### Finding the share of In replaced by Al that gives InN (wurtzite) a target volume per atom

For InN (wurtzite), the share of In replaced by Al is varied until the volume per atom comes to 11.07 Å³ within 0.20 Å³. Runs use Quantum ESPRESSO with PBE. Runs are possible only at 0, 33.3, 50, 83.3 and 100 %.

Starting at 0 %, the result is 15.99 Å³. The first run was made at an end of the range, and its value exceeds the target. This leaves settings on one side only, and 33.3 %, run next, gives 13.93 Å³. From a straight line through the last two results, the target lies near 80 %. At 83.3 %, the closest available setting, the result is 11.42 Å³. Not far enough yet. The run at 100 %, further in the same direction, gives 10.67 Å³. Neither of the neighbouring settings 83.3 % and 100 % gives a result within the tolerance, although 11.07 Å³ lies between their results. The nearer result is that of 83.3 %, 11.42 Å³. The target would be reached at about 91 % on a straight line between them.

All runs from the steps above are collected here in the order of execution.

```
share replaced (%)  volume per atom (Å³)
0                                  15.99
33.3                               13.93
83.3                               11.42
100                                10.67
```